For MgTe (R3m), the share of Mg replaced by Cd is varied until the calculated density equals 5.6 g/cm³ within 0.1 g/cm³. All runs use PBEsol+D3(BJ) in SIESTA. Only the following settings can be evaluated: 0, 16.7, 66.7, 83.3 and 100 %.

The starting point is 100 %. The result there is 5.9 g/cm³.

The opening run was placed at the end of the range and returned a value above the target. This leaves candidate settings on one side only. The run at 83.3 % follows and yields 5.6 g/cm³.

This satisfies the tolerance, and the search is concluded.